Runs with PET-OMat-S in UPET 0.3.1 determine at which share of In replaced by Al the maximum zone-centre vibration frequency of Y2Sc3In3N8 (Pmm2) comes to 687 cm⁻¹, within 6 cm⁻¹. Runs can be made at 0, 33.3, 66.7 and 100 % and at no other settings.

Starting at 100 %, the result is 712 cm⁻¹. With the value of the first run too high at the extreme setting, the search can proceed in one direction only. It continues with 33.3 %, giving 645 cm⁻¹. The last two runs, joined by a straight line, point to about 75 %. The nearest setting, 66.7 %, gives 689 cm⁻¹. The result meets the target of 687 cm⁻¹ within tolerance, so the search stops here, after three runs.